Our goal here is a minimum direct gap of 3.894 eV for Al3AsP2 (P3m1), within 0.005 eV. We vary the strain along [0001] under uniaxial stress and calculate each setting with PBE0 in PySCF. The geometry comes from another method: we relax each crystal structure with PBEsol before computing anything else. The runs are limited to -1.5, -0.75, 0, +0.75 and +1.5 %, and nothing in between.

At 0 %, our first calculation gives 3.948 eV. That lands above the target. To see which way to go, we run a second time at -1.5 % and get 3.897 eV. We are within the tolerance now, so we can stop. In total it takes two runs.